**Screening crystals of space group Amm2 for a target band gap**

We look for a crystal with a band gap of 1.28 eV, within 0.06 eV, among 11 crystals of space group Amm2. Each candidate is calculated separately with PBE+D3(BJ), using VASP 6.6.1. The crystal structures used here had been relaxed beforehand with PBE.

Each candidate's mean atomic mass, which is already available, is given in the table below.

| candidate | mean atomic mass (u) |
|---|---|
| AlIn3As4 | 83.89 |
| Cs5LiS6 | 71.99 |
| AlIn3As2P2 | 72.90 |
| Na5LiS6 | 26.19 |
| MgZn3O4 | 35.56 |
| AlIn3P4 | 61.92 |
| Ga4BiSb3 | 106.64 |
| Rb5LiS6 | 52.22 |
| MgCd3S4 | 61.22 |
| Ga3AlAs4 | 66.98 |
| K5LiS6 | 32.90 |

Among crystals of space group Amm2, a higher mean atomic mass has mostly gone together with a smaller band gap in earlier results, and the search uses this as a guide.

For AlIn3As4, the first candidate, the result is 0.00 eV.

The value is below the target. The next candidate therefore has a lower mean atomic mass: K5LiS6, at 32.90 u, gives 1.37 eV.

A straight line through the last two results puts the target at a mean atomic mass of about 36.25 u. Of the candidates left, MgZn3O4 (35.56 u) comes nearest, and it gave 1.27 eV.

Its result matches the target of 1.28 eV within the tolerance, so the search stops after three runs with this crystal.